The minimum direct gap of AgBr (wurtzite) is to reach 1.472 eV, within 0.040 eV, by choice of the thickness of a film with (11-20) faces. Runs use PBEsol in the unnamed code. The settings open to calculation are 4.4, 8.7, 13.1 and 17.4 Å, and no others.

First run at 4.4 Å: 2.113 eV.

Run one, at the limit of the range, gave too high a value, which leaves the settings on one side. Of these, 13.1 Å is next and yields 1.461 eV.

This meets the target within the tolerance. The search ends after two runs.